**Finding the pressure that gives RuO4 (C2/c) a chosen band gap**

At which pressure does the band gap of RuO4 (C2/c) reach 3.426 eV, within 0.020 eV? B1WC calculations in VASP answer this. The structures come from a prior relaxation with r2SCAN+D3(BJ). The set of possible settings consists of 0, 1.5, 3 and 6 GPa and nothing in between.

We start at 0 GPa and obtain 3.558 eV. We start at the end of the available settings, and the value comes out too high. The remaining settings all lie on one side, so we take 1.5 GPa next and find 3.432 eV. The search ends at 1.5 GPa, where the value of 3.432 eV meets the target, after two runs.